Which of 12 crystals that contain gallium has an effective hole mass of 0.19 mₑ, within 0.04 mₑ? The effective hole mass is calculated with PBE in SIESTA, one candidate at a time.

For each candidate, the minimum direct gap is already known from previous calculations:

| candidate | structure | minimum direct gap (eV) |
|---|---|---|
| Al2GaAsP2 | Imm2 | 1.6 |
| YGa2B3N6 | P3m1 | 1.2 |
| Al2Ga2AsP3 | Pm | 1.4 |
| SrLuGaO4 | I4mm | 3.7 |
| Ga5In2P7 | R3m | 0.8 |
| ScAl2GaS6 | R3 | 1.9 |
| YGa2N3 | P3m1 | 1.3 |
| YGaN2 | Pmc2_1 | 1.4 |
| YGa2InN4 | Cm | 0.8 |
| Zn2Al3GaO8 | R-3m | 3.4 |
| Ga3AlAs4 | Pmm2 | 0.6 |
| Sc2AlGaO6 | P-6m2 | 3.1 |

Within crystals that contain gallium, the effective hole mass has mostly been larger where the minimum direct gap is larger, according to earlier results. This rule, limited to crystals that contain gallium, steers the choice of candidates. We begin with YGa2N3. Its effective hole mass comes out as 1.30 mₑ. Since the result lies above the target, we turn to a crystal with a smaller minimum direct gap. This is Ga3AlAs4, at 0.6 eV, and it gives 0.09 mₑ. The value is too low. A larger minimum direct gap should help, so Ga5In2P7 (0.8 eV) is next. Its result is 0.21 mₑ. This is close enough to 0.19 mₑ, so this crystal is the answer to the search.